**Setting the volume per atom of CoNiSi4 (R-3m) by strain along [0001] under uniaxial stress**

Calculations with PET-OMat-S in UPET determine at which strain along [0001] under uniaxial stress the volume per atom of CoNiSi4 (R-3m) reaches 13.03 Å³, to within 0.01 Å³. Calculations are available only at -1.5, 0, +1.5 and +3 %.

A first calculation at 0 % returns 12.95 Å³. So far the result is too low. Because stretching a crystal usually gives it more volume, the search moves to +3 %. The result there is 13.09 Å³.

A straight line through the two latest results meets the target near +1.7 %, so the next run uses +1.5 % and gives 13.02 Å³. This is within the tolerance, so the search ends.